Target: a density of 6.4 g/cm³, within 0.2 g/cm³, from a pool of 14 crystals of space group R-3m that contain selenium. Each run covers one candidate, using PBEsol in Quantum ESPRESSO 7.5. Below, every candidate appears with its known mean atomic mass.

```
candidate   mean atomic mass (u)
Mg2SeS                      39.9
Sr2SeS                      71.6
Bi4Se3                     153.3
Ba2SeS                      96.4
Ge2Sn2Se3S                  81.5
Sc2SeS                      50.2
Ge5Te3Se2                   90.4
Y4Se3                       84.6
SrPb3Se2S2                 116.4
CdSnSe2                     97.3
Pb5Se2S3                   129.0
Ca2SeS                      47.8
MgPbSe2                     97.4
Sn5Te3Se2                  113.4
```

For crystals of space group R-3m that contain selenium, earlier results mostly pair a higher mean atomic mass with a higher density. Candidates are picked with this in mind.

We start with Mg2SeS, which gives 3.5 g/cm³. With the result too low, we turn to MgPbSe2, which has a higher mean atomic mass (97.4 u). Result: 6.7 g/cm³. A straight line through the last two results puts the target at a mean atomic mass of about 92.0 u. Of the candidates left, Ge5Te3Se2 comes nearest with 90.4 u, and it gives 6.3 g/cm³. Here the search ends, since this is the crystal that was looked for.